The isotopically pure lattice thermal conductivity at 300 K of crystals of space group I-42d compared with a target value

The task is to find, among 11 crystals of space group I-42d, one with an isotopically pure lattice thermal conductivity at 300 K of 15.03 W/(m K), to within 1.00 W/(m K). Each candidate is calculated separately with PET-MAD-S 1.6 in UPET. For all candidates the mean atomic mass is known beforehand. The table below gives it.

| candidate | mean atomic mass (u) |
|---|---|
| LiGaSe2 | 59 |
| GaAgSe2 | 84 |
| GaAlAs2 | 62 |
| InCuSe2 | 84 |
| GeSe2 | 77 |
| GaCuSe2 | 73 |
| LiBO2 | 12 |
| AgBO2 | 38 |
| SiSe2 | 62 |
| GeS2 | 46 |
| GeO2 | 35 |

Earlier data on crystals of space group I-42d show a tendency that helps here. Those with a higher mean atomic mass mostly have a lower isotopically pure lattice thermal conductivity at 300 K, and the next candidate is chosen accordingly.

We begin with AgBO2. Its isotopically pure lattice thermal conductivity at 300 K comes out as 7.42 W/(m K).

Because this is too low, we try LiBO2, which has a lower mean atomic mass (12 u), and obtain 32.89 W/(m K).

A linear estimate from the last two results places the target near a mean atomic mass of 30 u. The closest remaining candidate is GeO2, at 35 u. It gives 14.92 W/(m K).

The search ends with this crystal, after three runs.